Finding the share of C replaced by Si at which the volume per atom of C (diamond) is 10.342 Å³, within 0.700 Å³, took several PBE calculations in SIESTA 5.4.2, which I describe below. The settings open to us are 0, 25, 50, 87.5 and 100 %, and no other values can be run.

At 25 %, the first calculation came out at 8.202 Å³. Since the result was too low and one point alone gives no direction, I added a run at 87.5 %, which came out at 17.737 Å³. A linear estimate from the last two runs gives roughly 39 %, and since 50 % is the nearest available setting, I ran that and obtained 10.634 Å³. Since this lies within the tolerance, the search was complete after three runs.